We want to find, among 15 films that contain tin, one with a work function of 2.94 eV, give or take 0.04 eV. I calculate the work function with PBE in GPAW 26.7.0 for one candidate after the other. Earlier calculations give the mean nearest-neighbour distance for every candidate, as follows:

```json
[
  {"candidate": "CdSnTe2(11-20)", "crystal structure": "R-3m", "film": "6.7 Å", "mean nearest-neighbour distance (Å)": 2.93},
  {"candidate": "GeSnF(10-10)", "crystal structure": "–", "film": "8 Å, H-capped, F at the surface", "mean nearest-neighbour distance (Å)": 2.10},
  {"candidate": "TiSnAs2Te2(100)", "crystal structure": "Imm2", "film": "5.5 Å", "mean nearest-neighbour distance (Å)": 2.71},
  {"candidate": "BaSn(001)", "crystal structure": "Cmcm", "film": "11.8 Å", "mean nearest-neighbour distance (Å)": 3.31},
  {"candidate": "W5Si5Ge3Sn2(100)", "crystal structure": "–", "film": "8 Å, Sn at the surface", "mean nearest-neighbour distance (Å)": 2.61},
  {"candidate": "GeSnC2(11-20)", "crystal structure": "R3m", "film": "5.1 Å", "mean nearest-neighbour distance (Å)": 1.75},
  {"candidate": "Li2AgSn(110)", "crystal structure": "F-43m", "film": "9.3 Å", "mean nearest-neighbour distance (Å)": 2.75},
  {"candidate": "Cu3AuSn4(10-10)", "crystal structure": "P-3m1", "film": "7.4 Å", "mean nearest-neighbour distance (Å)": 2.62},
  {"candidate": "La2CeSn9(111)", "crystal structure": "–", "film": "8 Å, La at the surface", "mean nearest-neighbour distance (Å)": 3.30},
  {"candidate": "SnPbSe2(11-20)", "crystal structure": "R-3m", "film": "6.5 Å", "mean nearest-neighbour distance (Å)": 2.94},
  {"candidate": "Cu3Sn(0001)", "crystal structure": "P6_3/mmc", "film": "8.6 Å", "mean nearest-neighbour distance (Å)": 2.65},
  {"candidate": "LiAuSn(10-10)", "crystal structure": "P6_3/mmc", "film": "8.2 Å", "mean nearest-neighbour distance (Å)": 2.83},
  {"candidate": "PtSn2(111)", "crystal structure": "fluorite", "film": "11.3 Å", "mean nearest-neighbour distance (Å)": 2.79},
  {"candidate": "InSn(010)", "crystal structure": "C2/m", "film": "5.7 Å", "mean nearest-neighbour distance (Å)": 3.03},
  {"candidate": "ZrSn2(010)", "crystal structure": "Fddd", "film": "4.8 Å", "mean nearest-neighbour distance (Å)": 2.98}
]
```

The choice was guided by earlier results for films that contain tin, where those with a larger mean nearest-neighbour distance mostly had a smaller work function.

1. First came PtSn2(111). Its work function came out at 4.13 eV.
2. Since the result is above the target, I moved to a larger mean nearest-neighbour distance and took La2CeSn9(111) (3.30 Å), which gave 3.77 eV.
3. Too high, so the search moved to a larger mean nearest-neighbour distance. The next candidate, BaSn(001) with 3.31 Å, gave 2.95 eV.

Since that is close enough to 2.94 eV, this crystal is the one the search was meant to find, and the search ends after three runs.